Ru (hcp): vary biaxial strain in the (10-10) plane until the Fermi velocity is 6.87 ×10⁵ m/s (tolerance 0.01 ×10⁵ m/s). Calculated with PBE using VASP 6.6.1. Runs are available only at -2.4, -1.6, -0.8 and 0 %.

Initial setting 0 %, result 6.69 ×10⁵ m/s. Result of the first run is below the target. That run already sat at the limit of the range, so the search can only move one way. −0.8 % gives 6.77 ×10⁵ m/s.

Estimate by straight line: −1.80 %. Next run at −1.6 %: 6.83 ×10⁵ m/s. From a linear fit to the last two runs, target near −2.13 %. Closest setting −2.4 % gives 6.88 ×10⁵ m/s. The result is close enough to 6.87 ×10⁵ m/s. Search ends.

Run list, in order of execution:

| strain (%) | mean Fermi velocity (×10⁵ m/s) |
|---|---|
| 0 | 6.69 |
| −0.8 | 6.77 |
| −1.6 | 6.83 |
| −2.4 | 6.88 |